Screening crystals of three elements by volume per atom

Target: a volume per atom of 23.03 Å³, within 0.60 Å³. Candidates: 13 crystals of three elements. Each is calculated in turn with PBEsol, using SIESTA.

Known beforehand is the mean atomic mass of every candidate:

```
candidate  structure  mean atomic mass (u)
KNaS            Pnma                    31
LiTiTe2        P-3m1                    78
LiLaBi2       P4/nmm                   141
MgZn3O4           Cm                    36
MgCuAs        P4/nmm                    54
Ca2HgH6       I4/mmm                    32
Mg3ZnTe4       Pm-3m                    81
B3SbP2          Imm2                    36
Sc2Sn2O7        C2/m                    40
TaNbN2          P3m1                    75
LiLuF4        I4_1/a                    43
SiGe6Pb         Amm2                    84
AlH2F         P4/mmm                    12
```

Earlier results for crystals of three elements show that those with a higher mean atomic mass mostly have a larger volume per atom. This guides the choice. Starting with LiLuF4, the calculation gives 11.55 Å³. Too low, so next a crystal with a higher mean atomic mass: SiGe6Pb, at 84 u. It gives 25.15 Å³. By a straight line through the last two points, the target lies near a mean atomic mass of 78 u. LiTiTe2, with 78 u, comes closest and gives 22.64 Å³. That is the crystal we were looking for, found after three runs.